# Finding a crystal of the required band gap among crystals of space group P-4m2

Which of these 8 crystals of space group P-4m2 comes to a band gap of 0.724 eV within 0.030 eV? Candidates are taken one at a time, with SG4 calculations in VASP.

For each candidate, the formation energy from previous calculations is listed below.

```
candidate    formation energy (eV/atom)
In3CuSb2S2                      −0.1428
In3CuSb2Te2                     −0.0869
AlAgS2                          −0.6481
Ga3CuP2S2                       −0.4494
In3AgSe2N2                      −0.0473
Ga3CuP2Te2                      −0.2497
AlAgSe2                         −0.4926
Ga3CuP2Se2                      −0.3926
```

As a guide: in earlier results for crystals of space group P-4m2, a higher formation energy usually came with a smaller band gap. We begin with In3CuSb2S2. Its band gap is calculated as 0.000 eV. Too low. Moving to a lower formation energy, we try Ga3CuP2S2 (−0.4494 eV/atom), which gives 0.754 eV. This is the crystal we were looking for, so the search stops here.